An effective electron mass of 1.568 mₑ, within 0.050 mₑ, is sought among 11 crystals that contain oxygen. For this purpose, the candidates are calculated individually with VASP at the TPSS level. Structural relaxation was carried out with PBE before the calculations reported here. The candidates are listed below together with their minimum direct gap, taken from earlier calculations.

\begin{tabular}{lrr}
\hline
candidate & structure & minimum direct gap (eV) \\
\hline
MgCdW2O8 & P2 & 3.1 \\
KLaZr2O6 & Pmma & 3.6 \\
ZrHf2SnO8 & Amm2 & 3.1 \\
MgZr2O5 & Cmcm & 4.6 \\
MoTe2O9 & Cmmm & 1.4 \\
ZrHf3O8 & P-4m2 & 4.5 \\
NbBiO4 & Cmmm & 1.4 \\
La4Zr3O12 & R-3 & 4.1 \\
AlInO3 & R32 & 2.7 \\
La4Hf3O12 & R-3 & 4.4 \\
Sr2ZrSnO6 & P4/mbm & 2.9 \\
\hline
\end{tabular}

Among crystals that contain oxygen, earlier results indicate that the effective electron mass is mostly larger where the minimum direct gap is larger. This trend was used in selecting candidates.

The search is started with MoTe2O9, which gives 0.356 mₑ.

This result is too low, so a crystal with a larger minimum direct gap is taken next: KLaZr2O6, with a minimum direct gap of 3.6 eV. It gives 0.700 mₑ.

Since the value is too low, the search moves to a larger minimum direct gap. For MgZr2O5, with 4.6 eV, 1.536 mₑ is obtained.

This is within the tolerance of the target, 1.568 mₑ, and this crystal is therefore identified as the one sought. The search ended after three runs.